We want a crystal with a formation energy of −0.3446 eV/atom, to within 0.0800 eV/atom, from a list of 14 crystals that contain silver. The calculations, with r2SCAN in VASP, go one candidate at a time. We already know the mean atomic mass of all candidates. The table lists it.

```
candidate            mean atomic mass (u)
NaAgF2 (P3m1)                       42.21
ScAg3Bi2Se6 (P-3m1)                105.03
Ag3Au (Cu3Au type)                 130.15
CdAg2SiTe4 (I-4)                   108.33
Ag2HgSiTeSe2O (Cm)                  93.24
CuAgSnBi (P3m1)                    124.78
Ag3Pd3Sn2 (R3m)                    110.04
InAgPb2 (P-6m2)                    159.27
AlGaAg2Te4 (Pc)                    102.86
InAgW2O8 (P2/c)                     59.86
ScAg3Cl4F2 (I4/mmm)                 54.84
CdAg2SiTe4 (Aem2)                  108.33
CuAgS (Cmcm)                        67.83
HfBeAg2S4 (I-42m)                   66.44
```

Earlier results for crystals that contain silver show that those with a higher mean atomic mass mostly have a higher formation energy as well. This trend guides the choice among the candidates. For InAgW2O8, tried first, the formation energy is −1.9857 eV/atom. Too low, so we move to a higher mean atomic mass. The choice is Ag3Au, whose mean atomic mass is 130.15 u, and its result is −0.0611 eV/atom. Following a straight line through the latest pair of results gives a mean atomic mass of about 119.80 u. At 124.78 u, CuAgSnBi is the closest candidate left, and it gives 0.0928 eV/atom. The rule of thumb does not hold for CuAgSnBi, whose result moved away from the target. Other things besides the mean atomic mass matter, so the search continues. To bring the value down toward the target, we take ScAg3Bi2Se6, with a lower mean atomic mass of 105.03 u. Its result is −0.6175 eV/atom. Joining the last two results with a straight line points to a mean atomic mass near 112.62 u. The closest remaining candidate is Ag3Pd3Sn2, at 110.04 u, which yields −0.2691 eV/atom. This result is within the tolerance, and so this crystal is the answer to the search.